To identify a crystal with a band gap of 5.37 eV (tolerance 0.20 eV) among 10 crystals that contain calcium, candidates were calculated sequentially with PBE in Quantum ESPRESSO.

Values of formation energy for each candidate, from earlier calculations, are listed below.

```
candidate,structure,formation energy (eV/atom)
CaSO3,Pnma,-2.108
CaZrCo10,P6/mmm,0.005
BaCaHg2O4,P4/mmm,-1.356
Ca2ScTaO6,P4/mmm,-3.044
Ca3Zr2Te3S4,I4mm,-1.286
Ca2Zr2SO5,Pmn2_1,-3.011
Ca3Hg3AsP2,P-62m,-0.575
CaGe2,CdI2 type,-0.467
CaLiInF6,P-31c,-3.094
Ca2ZrHfS6,R3,-1.732
```

Among crystals that contain calcium, a higher formation energy has mostly been found together with a smaller band gap in earlier results. This trend is used to select candidates.

First run: Ca2ZrHfS6, with a band gap of 1.61 eV. Since the value is below the target, CaLiInF6 is chosen next for its lower formation energy of −3.094 eV/atom. It yields 5.50 eV. This crystal is the one sought, and the search ends.